The aim is to find the biaxial strain in the (001) plane at which BaMnAsCl (Cm) has a band gap of 0.43 eV, within 0.01 eV. Each run is an LDA calculation in GPAW. Before these calculations, the structures had been relaxed with rev-vdW-DF2. The available settings are 0, +1.2, +2.4 and +3.6 %, and no others can be run.

At +2.4 %, the first value is 0.47 eV.

The value lies above the target. Since the direction is not yet known, a second run follows at +3.6 %. It gives 0.54 eV.

By a linear estimate from the last two runs, the target lies at about +1.7 %. The next run uses the nearest setting, +1.2 %, and gives 0.40 eV.

The target of 0.43 eV falls between two neighbouring settings, +1.2 % and +2.4 %. Neither result is close enough. The closer of the two is +1.2 %, which gives 0.40 eV. Drawing a straight line between the results, the target corresponds to about +1.7 %.